Which of 9 crystals of two elements has a minimum direct gap of 4.48 eV, within 0.20 eV? We calculate the minimum direct gap with MS2 in GPAW 26.7.0, one candidate at a time. The structures used here were relaxed beforehand with r2SCAN, another method. Before starting, it helps to list what we already know: the mean atomic mass of every candidate.

| candidate | structure | mean atomic mass (u) |
|---|---|---|
| AlN | zinc blende | 20.49 |
| Li2O | antifluorite | 9.96 |
| Si7C | I-42m | 26.08 |
| ZnS | NiAs type | 48.72 |
| Na3Sb | P6_3/mmc | 47.68 |
| GaSb | P4_2/mnm | 95.74 |
| SiGe | Imm2 | 50.36 |
| PtS | P4_2/mmc | 113.57 |
| SiGe | wurtzite | 50.36 |

Earlier results tell us something helpful about crystals of two elements: those with a higher mean atomic mass mostly have a smaller minimum direct gap. We let this guide the search.

The first candidate is PtS, and its minimum direct gap comes out as 0.65 eV.

We are below the target, so we go to Na3Sb, whose mean atomic mass of 47.68 u is lower. This gives 0.87 eV.

The result is below the target. Following the rule of thumb, we move to a lower mean atomic mass and choose Li2O (9.96 u), which gives 5.79 eV.

A linear estimate from the last two results suggests a mean atomic mass of about 20.00 u. Among the crystals still left, AlN is nearest, at 20.49 u. Its result is 4.57 eV.

This lies within the tolerance, so the search ends with this crystal.